# Finding the strain along [010] under uniaxial stress at which Zr4TeO7 (Pmm2) has the desired volume per atom

At what strain along [010] under uniaxial stress does the volume per atom of Zr4TeO7 (Pmm2) reach 14.24 Å³, within 0.02 Å³? This is determined by calculations with PET-OMAD-S in UPET. The runs are restricted to the settings -2.4, -1.2, 0, +1.2 and +2.4 %. Intermediate values cannot be computed.

Starting at 0 %, the result is 14.06 Å³. As stretching a crystal usually gives it more volume, and the present result is too low, the setting +1.2 % lies on the appropriate side. Its run gives 14.15 Å³. The last two runs, joined by a straight line, point to about +2.4 %. At +2.4 %, the nearest setting available, the result is 14.23 Å³. This value meets the tolerance, and no further runs are needed.